The aim here is to find the pressure at which K2LuAgCl6 (Fm-3m) has a mean nearest-neighbour distance of 2.758 Å to within 0.004 Å. We address this with PBE+D3 in CP2K. Runs are available at 0, 1, 2 and 4 GPa and at no other settings.

At 0 GPa, the starting point, the result is 2.800 Å. The value so far is too high. Since pressure usually brings the atoms closer together, the next run moved to 2 GPa, which gave 2.760 Å. That result lies within the tolerance, and no further runs were needed. The search took two runs in total.